We want to know the isotropic strain for which the volume per atom of SnSe (rock salt) comes to 23.73 Å³ within 0.30 Å³. Calculations with PBE, carried out in the unnamed code, will tell us. The calculations in this exercise can only be run at the following settings: -5.07, -0.31, 0 and +3.22 %.

A first run at +3.22 % gives a value of 30.60 Å³.
Since the value is too high and a stretched lattice has more volume per atom, there is no need to test settings on the other side. The next run, at 0 %, produces 27.82 Å³.
A straight line through the last two runs reaches the target at about −4.74 %. The nearest available setting is −5.07 %, and it gives 23.80 Å³.
This meets the target of 23.73 Å³ within the tolerance, and the search is complete.